Matching a wanted elastic constant C11 across crystals that contain lead

The search covers 11 crystals that contain lead and looks for an elastic constant C11 of 198.2 GPa, allowing 8.0 GPa. Candidates are calculated singly with MACE-MPA-0, using MACE. As a starting point, the workflow draws on earlier calculations of the volume per atom, listed here for every candidate.

| candidate | structure | volume per atom (Å³) |
|---|---|---|
| CaCd2PbO4 | P4/mmm | 15.61 |
| HfTaPb2O6 | P4/mmm | 14.04 |
| Ta3Nb3Pb2 | R32 | 19.06 |
| TiTa2RuPb4O12 | I4/mmm | 13.32 |
| BaPb5 | P6/mmm | 33.88 |
| SiPb3 | R3m | 35.79 |
| Sc2SnPbO6 | R3 | 13.49 |
| CrMoPb2O8 | I-4m2 | 17.45 |
| Ge2SnPb | P-4m2 | 30.34 |
| Mg4PbSb2P2 | P4/mmm | 27.36 |
| ZrNbPb2O6 | P4mm | 14.67 |

The choice is guided by earlier results for crystals that contain lead, where the elastic constant C11 is mostly lower when the volume per atom is larger.

The search starts with Sc2SnPbO6, and the calculation gives 237.1 GPa. With the last result too high, CrMoPb2O8 is chosen next for its larger volume per atom of 17.45 Å³. Its calculation gives 83.2 GPa. Drawing a straight line through the two most recent results places the target near a volume per atom of 14.49 Å³. The nearest remaining crystal is ZrNbPb2O6, at 14.67 Å³, which yields 197.7 GPa. This crystal is therefore the one the search was looking for, and the search ends after three runs.